We search 14 films that contain oxygen for an electron affinity of 2.44 eV, within 0.10 eV, calculating one candidate at a time with PBE in VASP.

Earlier calculations give the mean nearest-neighbour distance for every candidate, as shown in the following table.

| candidate | crystal structure | film | mean nearest-neighbour distance (Å) |
|---|---|---|---|
| LaNbSi2O8(100) | I-4m2 | 3.5 Å | 1.732 |
| Ce2ZrO6(10-10) | P-3m1 | 6.6 Å | 2.117 |
| Li3Zn2SbO6(010) | C2/m | 4.6 Å | 1.965 |
| BiSbO4(010) | Cmmm | 3.7 Å | 2.107 |
| ZrO2(100) | P4_2/nmc | 3.6 Å | 1.998 |
| Hf5S2O8(001) | – | 13 Å, S at the surface | 2.116 |
| LaScO3(001) | Pnma | 11.4 Å | 2.137 |
| NaBiO2(001) | C2/c | 4.8 Å | 2.148 |
| TiO2(100) | rutile | 13.9 Å | 1.876 |
| Ba2HfO4(001) | I4/mmm | 6.8 Å | 2.324 |
| GeO2(100) | rutile | 6.7 Å | 1.866 |
| Na2Ag2TeO(100) | Cmm2 | 8.2 Å | 2.236 |
| TaAlO4(110) | I4_1md | 6.9 Å | 1.883 |
| YScO3(11-20) | P3m1 | 3.5 Å | 2.023 |

Since earlier results for films that contain oxygen mostly pair a larger mean nearest-neighbour distance with a smaller electron affinity, the candidates are chosen accordingly.

A first calculation for Hf5S2O8(001) gives 4.16 eV. The result exceeds the target. The next candidate therefore has a larger mean nearest-neighbour distance: Na2Ag2TeO(100) (2.236 Å), which gives 2.20 eV. This lies below the target. With its smaller mean nearest-neighbour distance of 2.148 Å, NaBiO2(001) is calculated next and gives 2.38 eV. With a result inside the tolerance, this is the crystal sought, found after three runs.